Dependence of the mean nearest-neighbour distance of B (R-3m) on biaxial strain in the (10-10) plane

Target: a mean nearest-neighbour distance of 1.721 Å ± 0.001 Å for B (R-3m). Setting varied: biaxial strain in the (10-10) plane. Method: PET-OMAD-S in UPET 0.3.1. Runs are available only at -2.4, -1.6, -0.8 and 0 %.

A first calculation at -2.4 % yields 1.695 Å. The current value is too low, and stretching a crystal usually moves its atoms apart. This points to -1.6 % as the next setting. It gives 1.705 Å.

From the last two runs, a straight line places the target at roughly -0.32 %, so the nearest available setting, 0 %, is run next and gives 1.721 Å. The result matches the target of 1.721 Å within the tolerance, so the search stops after three runs.